# Screening crystals that contain niobium by bulk modulus

The aim is to find, among 11 crystals that contain niobium, a crystal whose bulk modulus is 249.8 GPa within 5.0 GPa. We calculate one candidate after another, using PET-OMat-S in UPET. The following table summarises what earlier calculations tell us about the volume per atom of each candidate.

```
candidate        structure  volume per atom (Å³)
NbVCrN3              P-62m                10.071
TiNbS4              P2_1/c                19.662
Zr2NbMoB8             Pmmm                 9.656
HfTi3Nb2N6          P4/mmm                10.520
Nb3Bi                Pm-3n                19.648
HfTi2Nb2C2N3          Imm2                10.884
Zr3NbC4              Pm-3m                12.586
NbW5                  Cmmm                16.468
NbFeSb        half-Heusler                17.654
Hf2Nb2CN3               Pm                11.566
HfTi3NbN5             I4mm                10.424
```

Among crystals that contain niobium, a larger volume per atom has mostly gone together with a lower bulk modulus in earlier results. This helps us decide which candidate to try.

We start with HfTi2Nb2C2N3, which gives 266.3 GPa. The result is above the target, so we pick a crystal with a larger volume per atom. Zr3NbC4, at 12.586 Å³, gives 231.5 GPa. Drawing a straight line through the last two points, we expect the target at a volume per atom of roughly 11.691 Å³. Hf2Nb2CN3, with 11.566 Å³, is nearest among those left. Its result is 254.6 GPa. Its value matches the target of 249.8 GPa within the tolerance, so this is the crystal the search was meant to find.